# Biaxial strain in the (11-20) plane as a control on the volume per atom of Sc3GeC2 (P6_3/mmc)

We ask at which biaxial strain in the (11-20) plane the volume per atom of Sc3GeC2 (P6_3/mmc) reaches 15.306 Å³, within 0.020 Å³, and answer with r2SCAN calculations in the unnamed code. We restrict the search to -2.25, -1.5, -0.75 and 0 %, since these are the only settings at which a run is possible.

We start with 0 % and obtain 15.547 Å³.

The last value is too high, and stretching a crystal usually gives it more volume. So we step to -0.75 %, where the calculation returns 15.438 Å³.

A linear estimate from the last two runs points to about -1.66 %. We run at -1.5 %, the closest setting we have, and get 15.312 Å³.

This result meets the target within the tolerance, and the search ends.